At which biaxial strain in the (0001) plane does Mo2TeS3 (P-6m2) reach a strain normal to the plane of -0.4 %, within 0.1 %? We answer that by running PBE+D3(BJ) calculations in VASP 6.6.1. We can only run it at -2, -1, +1 and +2 %, so those are the settings to pick from.

The first run, at -1 %, gives 0.4 %. The value so far is too high, and we know that a crystal that is stretched in a plane usually gets thinner across it. That points us to +2 %, which gives -0.7 %. From a straight line through the last two runs, the target should be around +1.2 %. We run at +1 %, the nearest available setting, and get -0.4 %. This is close enough to -0.4 %, within the tolerance, so the search is done after three runs.